We search 11 films with (100) faces for an electron affinity of 4.230 eV, allowing 0.080 eV either way. One candidate at a time, the electron affinity is calculated with LDA in VASP. The structures used here come from an earlier relaxation with r2SCAN.

From earlier calculations, we already know the band gap of each candidate. The table below lists these values.

\begin{tabular}{lrrr}
\hline
candidate & crystal structure & film & band gap (eV) \\
\hline
CaSO4(100) & Cmcm & 3.5 Å & 5.1 \\
Sr2ZrTiO6(100) & I4/m & 11.2 Å & 2.9 \\
SiGe(100) & Iba2 & 10.2 Å, H-capped & 0.2 \\
Li2CN2(100) & I4/mmm & 5.5 Å & 3.3 \\
Ga3As2P(100) & I-4m2 & 8.0 Å & 1.0 \\
SrCaTi2O6(100) & I-42m & 10.8 Å & 2.5 \\
Ga5AsP3N(100) & Imm2 & 7.5 Å & 0.4 \\
Sr2TiSnO6(100) & I4/m & 11.2 Å & 2.7 \\
SiGe3(100) & C2/m & 19.5 Å, H-capped & 0.5 \\
Al4GaSb5(100) & Imm2 & 8.7 Å & 0.7 \\
MgZn2Te3(100) & Imm2 & 4.4 Å & 2.5 \\
\hline
\end{tabular}

Earlier results for films with (100) faces show that those with a larger band gap mostly have a smaller electron affinity. We use this to guide the choice among the candidates. The first candidate is SrCaTi2O6(100), and its electron affinity comes out at 4.093 eV. Too low. The next candidate should have a smaller band gap, so we pick Ga3As2P(100), with 1.0 eV, and get 4.284 eV. This is the crystal that meets the target, found after two runs.